Band gap of crystals that contain zinc and selection of a candidate

A crystal with a band gap of 2.04 eV, within a tolerance of 0.08 eV, is sought among 12 crystals that contain zinc. Calculations are performed one crystal at a time, with HSE06 in VASP. Values of volume per atom from earlier calculations are given for all candidates in the following table.

| candidate | structure | volume per atom (Å³) |
|---|---|---|
| Zn2AlAgSe4 | I-42m | 23.9 |
| Zn2GaAgS4 | I-4 | 20.8 |
| Mg5ZnO6 | P-6m2 | 11.1 |
| ZnSiAsP | P-4 | 20.3 |
| Zn3TeS2 | Cmc2_1 | 22.6 |
| MgZnO2 | Pmc2_1 | 11.9 |
| Zn2GaAgSe4 | I-42m | 24.1 |
| Zn2AlCuTe4 | I-4 | 28.2 |
| ZnIn2SnP4 | Pmm2 | 24.3 |
| ZnIn2Se2S2 | Cmm2 | 25.9 |
| ZnS | P6_3mc | 19.9 |
| ZnSiAsP | I2_12_12_1 | 20.3 |

The choice of candidates is guided by earlier results for crystals that contain zinc, in which a larger volume per atom mostly goes with a smaller band gap.

The search begins with MgZnO2, giving 3.82 eV. Since the value was above the target, Zn2GaAgS4 was tried next, with a larger volume per atom of 20.8 Å³. The result was 2.43 eV. A linear estimate from the last two points places the target near a volume per atom of 23.3 Å³. The closest remaining candidate is Zn2AlAgSe4, at 23.9 Å³, which yielded 2.18 eV. A straight line through the last two results put the target at a volume per atom of about 25.6 Å³. Of the remaining candidates, ZnIn2Se2S2 came nearest (25.9 Å³) and gave 1.99 eV. With this result inside the tolerance, the search among the crystals was concluded after four runs.